Among 11 crystals that contain yttrium, we look for one with a formation energy of -1.03 eV/atom, within 0.10 eV/atom. The formation energy is calculated with MACE-MPA-0 using MACE, for one candidate after another. Each candidate's mean nearest-neighbour distance has been calculated before, and the values are summarised below.

| candidate | structure | mean nearest-neighbour distance (Å) |
|---|---|---|
| LuYO3 | P6_3/mmc | 2.19 |
| YOs4P12 | Im-3 | 2.37 |
| LaY3N4 | Pm-3m | 2.51 |
| YTaNi2Sn2 | R3m | 2.56 |
| Y2ScAlO6 | R-3 | 2.01 |
| CaYMg4 | F-43m | 3.23 |
| Y2TeO6 | R-3 | 2.00 |
| YAlAu | half-Heusler | 2.88 |
| Y4Pt4GeSn3 | P-43m | 2.85 |
| YScAl2O6 | P-3m1 | 1.94 |
| YRuBi | half-Heusler | 2.89 |

For crystals that contain yttrium, a larger mean nearest-neighbour distance has mostly gone together with a higher formation energy in earlier results. We use this to decide which candidate to try.

First we calculate Y2TeO6 and obtain -2.60 eV/atom. That is too low, so the next candidate should have a larger mean nearest-neighbour distance: LaY3N4, at 2.51 Å. It gives -1.59 eV/atom. Joining the last two results with a straight line points to a mean nearest-neighbour distance near 2.79 Å. The closest remaining candidate is Y4Pt4GeSn3, at 2.85 Å, which yields -1.00 eV/atom. With this result the search ends: this crystal is the one that was looked for.